The question is which of 12 crystals that contain titanium reaches a band gap of 2.09 eV, to within 0.10 eV. Each candidate is calculated in turn using AM05 in Quantum ESPRESSO.

For each candidate, the mean nearest-neighbour distance was already available from earlier calculations:

<table>
<tr><th>candidate</th><th>structure</th><th>mean nearest-neighbour distance (Å)</th></tr>
<tr><td>Ti2N</td><td>CdI2 type</td><td>2.070</td></tr>
<tr><td>HfTiO4</td><td>P-4m2</td><td>1.971</td></tr>
<tr><td>TiSiC2</td><td>P-4m2</td><td>1.938</td></tr>
<tr><td>TiO2</td><td>I4_1/amd</td><td>1.932</td></tr>
<tr><td>TiNiSi2</td><td>P4/mmm</td><td>2.562</td></tr>
<tr><td>HfTiO4</td><td>P-42_1m</td><td>1.967</td></tr>
<tr><td>TiSiN2O</td><td>P2_1</td><td>1.717</td></tr>
<tr><td>Ba2TiPbO6</td><td>Fm-3m</td><td>2.175</td></tr>
<tr><td>TiRh</td><td>CsCl type</td><td>2.659</td></tr>
<tr><td>TiGaFeCo</td><td>F-43m</td><td>2.477</td></tr>
<tr><td>TiSi2GeN4O2</td><td>P1</td><td>1.709</td></tr>
<tr><td>TiTaN2</td><td>P-3m1</td><td>2.158</td></tr>
</table>

The choice was guided by earlier results for crystals that contain titanium, among which those with a larger mean nearest-neighbour distance mostly have a smaller band gap.

Starting with TiGaFeCo, the calculated band gap is 0.00 eV. This is too low, so a crystal with a smaller mean nearest-neighbour distance is next: TiO2, whose mean nearest-neighbour distance is 1.932 Å. It gives 2.13 eV. The result matches the target of 2.09 eV within the tolerance, so this crystal is the one sought.